Finding a wanted density of states near the Fermi level among crystals that contain yttrium

Among 13 crystals that contain yttrium, we look for a density of states near the Fermi level of 0.317 states/eV per atom, with a tolerance of 0.050 states/eV per atom. The density of states near the Fermi level is calculated with r2SCAN in the unnamed code, one crystal after another.

From earlier calculations, the candidates have the following volumes per atom.

| candidate | structure | volume per atom (Å³) |
|---|---|---|
| YAgGe | P-62m | 20.659 |
| Y3Mg3CuAg2 | Amm2 | 22.743 |
| YCu | CsCl type | 20.785 |
| YPt2 | cubic Laves | 18.631 |
| YP | rock salt | 22.941 |
| LaY | P3m1 | 35.166 |
| Y3Mg3Ag2Hg | Amm2 | 23.637 |
| YZn | CsCl type | 22.672 |
| Y2NiSiS6 | P4/mmm | 18.488 |
| YInCu2 | Heusler | 17.938 |
| Y4GaAgHg2 | R-3m | 24.479 |
| YTe | WC type | 29.633 |
| Y3Mg2Sn | P-3m1 | 26.755 |

The choice is guided by a trend seen in earlier results for crystals that contain yttrium: a larger volume per atom mostly means a higher density of states near the Fermi level.

Our first choice is YZn, with a result of 0.919 states/eV per atom. The result is above the target. Next is Y2NiSiS6, with a smaller volume per atom of 18.488 Å³, which gives 0.320 states/eV per atom. This crystal is the one we were looking for.